**Screening crystals of space group C2/c for a target density**

The task in this entry is to find, among 13 crystals of space group C2/c, one whose density is 3.814 g/cm³ within 0.300 g/cm³. Each candidate is calculated separately with PBE in VASP. Known beforehand is the mean atomic mass of each candidate. It is listed here.

```
candidate  mean atomic mass (u)
VAl4N5                     22.9
W                         183.8
S                          32.1
TiTl2Te3                  139.9
MgSnO2                     43.8
Al5P2                      28.1
CdS2                       58.8
Y                          88.9
MnF                        37.0
Rb                         85.5
BeH2                        3.7
Mo                         96.0
Mg5Se2                     39.9
```

The choice is guided by a trend seen earlier for crystals of space group C2/c. Where the mean atomic mass is higher, the density is mostly higher as well.

For S, the first candidate, the result is 1.573 g/cm³.

That is too low, so I turn to a crystal with a higher mean atomic mass: CdS2, whose mean atomic mass is 58.8 u. It gives 4.133 g/cm³.

A straight line through the last two results puts the target at a mean atomic mass of about 55.5 u. Of the candidates left, MgSnO2 comes nearest with 43.8 u, and it gives 4.444 g/cm³.

With MgSnO2 the value moved the wrong way, which shows that mean atomic mass is not the only factor. I carry on. To bring the value down I take MnF, whose mean atomic mass of 37.0 u is lower. It yields 3.927 g/cm³.

That meets the target: MnF gives 3.927 g/cm³, after four runs in all.